Which of 9 cadmium vacancies has a defect formation energy of 6.8 eV, within 0.2 eV? The defect formation energy is calculated for one candidate at a time with PET-OMat-S in UPET. Each candidate's outward shift of the neighbours is known from earlier calculations. The values are:

| candidate | crystal structure | defect | mean outward shift of neighbours (Å) |
|---|---|---|---|
| Li2CdAu | Heusler | Cd vacancy, cell of 31 atoms | -0.211 |
| MgZn2CdS4 | Amm2 | Cd vacancy, cell of 31 atoms | -0.100 |
| Mg5Cd | C2/m | Cd vacancy, cell of 35 atoms | -0.026 |
| Mg2ZnCdTe4 | P3m1 | Cd vacancy, cell of 31 atoms | -0.143 |
| Zr5CdPb3 | P6_3/mcm | Cd vacancy, cell of 35 atoms | -0.097 |
| Cd2HgS3 | P3m1 | Cd vacancy (site 2 of 2), cell of 23 atoms | -0.034 |
| In2CdS4 | spinel | Cd vacancy, cell of 27 atoms | -0.001 |
| RbCdF3 | cubic perovskite | Cd vacancy, cell of 39 atoms | 0.148 |
| MgZnCd2O4 | Pm | Cd vacancy (site 2 of 2), cell of 31 atoms | 0.238 |

Among cadmium vacancies, a larger outward shift of the neighbours mostly goes with a higher defect formation energy, as earlier results show. We use this to choose among the candidates.

Starting with the Cd vacancy in Zr5CdPb3, we obtain 0.6 eV. Too low. Following the rule of thumb, we pick the Cd vacancy in RbCdF3, with a larger outward shift of the neighbours of 0.148 Å. The result is 6.7 eV. The value is within the tolerance. This crystal is therefore the one sought, and the search ends after two runs.